Our goal here is a band gap of 2.14 eV for Ag3AsO3 (R3c), within 0.01 eV. We vary the biaxial strain in the (0001) plane and calculate each setting with r2SCAN in VASP. We can only run calculations at -0.75, 0, +0.75 and +1.5 %, so those are the settings we have to work with.

We begin with 0 %, which gives 2.08 eV. That lands below the target. To see which way to go, we run a second time at +1.5 % and get 2.14 eV. We now hit 2.14 eV within the tolerance, which finishes the search after two runs.